For Cd4TeSeS2 (Pm) we search for the pressure that gives a density of 5.454 g/cm³ within 0.010 g/cm³. Each run is a Stillinger-Weber calculation in LAMMPS. Runs are possible only at 0, 0.5, 1, 1.5 and 2 GPa.

At 0 GPa the result is 5.408 g/cm³. Our last value was too low, and since pressure raises the density, we know where to look next. The run at 0.5 GPa gives 5.458 g/cm³. This is within the tolerance, and the search is complete after two runs. The setting that would give exactly 5.454 g/cm³ lies, by interpolation, near 0.460 GPa.